The goal is a minimum direct gap of 1.36 eV for In2TeSe (single layer), within 0.01 eV, by adjusting the biaxial strain in its plane. The runs below were done with PBEsol in VASP 6.6.1. Only the following settings can be run: -1, 0, +1 and +2 %.

I started at 0 %, which gives 1.45 eV. Since the result is too high and a single run cannot tell the direction, I checked -1 % as well. The result there is 1.49 eV. Drawing a straight line through the last two points puts the target near +2.2 %. I used +2 %, the closest available setting, and got 1.36 eV. That is within tolerance of the target, so the search stops here.